Transverse speed of sound among crystals of space group P3m1

This entry searches 10 crystals of space group P3m1 for a transverse speed of sound of 2.1 km/s, allowing a deviation of 0.1 km/s. Each candidate is calculated separately with PET-MAD-S 1.6 in UPET.

Previous calculations have established the volume per atom of all candidates. The values are collected in the table that follows.

| candidate | volume per atom (Å³) |
|---|---|
| HfTiVN3 | 9.995 |
| ZrHfN2 | 11.776 |
| AlCuAgIr | 14.437 |
| AlInSbN | 21.567 |
| HfMoC | 13.911 |
| Mg5HgTe3S3 | 28.437 |
| Hg4Se3S | 28.878 |
| Pb3TeSeS | 30.386 |
| Cd4Te2SeS | 30.947 |
| In2SbP | 30.121 |

For crystals of space group P3m1, previous results indicate that the transverse speed of sound is mostly lower where the volume per atom is larger. The choice of the next candidate is based on this trend.

1. HfTiVN3 is calculated first and gives 4.0 km/s.
2. This is too high, so a crystal with a larger volume per atom is taken next: Mg5HgTe3S3, whose volume per atom is 28.437 Å³. It gives 2.0 km/s.

This value agrees with the target of 2.1 km/s within the tolerance, so this crystal is the one sought.